Here is how I found the biaxial strain in the (001) plane at which Zn2Fe3Co3C2 (P4mm) has a density of 8.37 g/cm³, to within 0.02 g/cm³. All runs were done with PBEsol in VASP. Runs are possible only at -2, -1, 0, +1 and +2 %, so that is the set of settings to choose from.

To begin with I tried 0 %, which gave 8.13 g/cm³. Since the value was too low and stretching a crystal usually lowers its density, the sensible next step was −2 %. It gave 8.38 g/cm³. Since this lies within the tolerance, the search was complete after two runs.